This search looks for the share of Te replaced by Se that gives Zn3CdTe4 (P-43m) a volume per atom of 26.7 Å³ ± 0.3 Å³. The runs are made with Stillinger-Weber in LAMMPS 22 Jul 2025. The available settings are limited to 0, 25, 50, 75 and 100 %.

The first run is at 25 % and gives 28.2 Å³. This is above the target. To learn which way to go, a second run is made at 50 %. It gives 26.8 Å³. This is within the tolerance. The search ends.